This search looks for the biaxial strain in the (10-10) plane that gives BaAlSiH (P3m1) a density of 4.07 g/cm³, within 0.01 g/cm³. Each run is a calculation with PET-OMAD-S+D3(BJ) in UPET 0.3.1. The calculations could be run only at 0, +1, +2 and +3 %.

We start at +2 %. The result is 4.01 g/cm³. A known effect guides the next step: stretching a crystal usually lowers its density. The value so far is too low. So the search moves to +1 %. That run gives 4.06 g/cm³. It lies within the tolerance of the target. No further run is needed.